This section shows how the biaxial strain in its plane needed for an electron affinity of 3.199 eV in MnPbI2Cl2 (single layer) can be found by calculation. We accept a deviation of 0.010 eV and use HSE03 in VASP 6.6.1. The crystal structures used here had previously been relaxed with PBEsol. Only the settings 0, +1.2, +2.4 and +4.8 % are available for the calculations.

At +2.4 %, the calculated value is 3.261 eV. The result exceeds the target. With only one point, the right direction is unknown, so a second calculation follows at 0 %. It gives 3.151 eV.

The last two runs define a straight line, which crosses the target at approximately +1.0 %. At the nearest available setting, +1.2 %, we obtain 3.197 eV. This is within the tolerance of the target, so the search ends here after three runs.